Biaxial strain in the (001) plane as a handle on the minimum direct gap of PbTiO3 (P4mm)

Here's the question: at which biaxial strain in the (001) plane does the minimum direct gap of PbTiO3 (P4mm) reach 2.100 eV, to within 0.020 eV? We answer it with PW91 calculations in ABINIT. For the structures, we used ones already relaxed with PBEsol, a separate method from the one used here. Our options for the calculation are 0, +0.8, +1.6 and +2.4 %. Any answer has to be one of these.

First we try 0 %, which gives 2.279 eV. Look at where we started: an end of the range, and the value was already too high. Only one direction is left, so we go to +1.6 %, which gives 1.965 eV. Drawing a straight line through these two points, the target falls at roughly +0.91 %. We go to +0.8 %, the closest setting we can use, and get 2.097 eV. Here the result is inside the tolerance, and the search is done after three runs.